The biaxial strain in the (0001) plane is sought at which the mean nearest-neighbour distance of ZnCd2Te2Se (P3m1) comes to 2.650 Å, to within 0.001 Å. Runs use Stillinger-Weber with LAMMPS. The answer is limited to the computed settings, which are -0.75, 0, +0.75 and +1.5 %.

The search begins at +0.75 % with a result of 2.646 Å.

The current result is too low, and stretching a crystal usually moves its atoms apart. The search therefore moves to +1.5 %. This gives 2.649 Å. This value is close enough to 2.650 Å, so no further runs are needed. Total: two runs.